Finding a target surface energy among films with (11-20) faces

Our goal is a surface energy of 1.99 J/m², within 0.04 J/m², among 9 films with (11-20) faces. We compute the surface energy of one candidate after another with PET-OMat-S+D3(BJ) in UPET. Previous calculations supply the mean nearest-neighbour distance for all candidates, which the table shows.

```
candidate            crystal structure    film  mean nearest-neighbour distance (Å)
Ga2In3Sb2As3(11-20)                R3m   8.8 Å                               2.5938
CdS(11-20)                    wurtzite   8.2 Å                               2.4946
Zn2SeS(11-20)                     P3m1   5.8 Å                               2.3216
AlGaO3(11-20)                      R-3   9.9 Å                               1.8597
LiScS2(11-20)                     R-3m   7.4 Å                               2.4399
In4SbAs3(11-20)                   P3m1   4.4 Å                               2.6451
GaInN2(11-20)                      R3m  10.2 Å                               1.9718
CdHgSeS(11-20)                     R3m   8.5 Å                               2.5287
CdSnSbP(11-20)                     R3m   6.6 Å                               2.5803
```

Earlier results for films with (11-20) faces show that those with a larger mean nearest-neighbour distance mostly have a lower surface energy. We use this to guide the choice.

First we calculate Zn2SeS(11-20), which gives a surface energy of 0.56 J/m². Since the value lies below the target, we move to a smaller mean nearest-neighbour distance and take AlGaO3(11-20), at 1.8597 Å. It yields 1.97 J/m². So this is the crystal we want. The search takes two runs in total.